## Finding the strain along [110] under uniaxial stress that gives TeO2 (P4_12_12) a chosen minimum direct gap

Which strain along [110] under uniaxial stress gives TeO2 (P4_12_12) a minimum direct gap of 2.969 eV? A result within 0.006 eV counts as a hit. Runs are made with PBEsol in GPAW. Settings in between cannot be run. The allowed settings are -3.6, -2.4, -1.2 and 0 %.

The first run is at −2.4 %. It gives 2.934 eV. The result is below the target. We do not yet know the direction. A second run at −3.6 % gives 2.881 eV. By a straight line through the last two points, the target lies at about −1.6 %. We run at −1.2 %, the nearest setting. This gives 2.971 eV. This value is close enough to the target. No further runs are needed.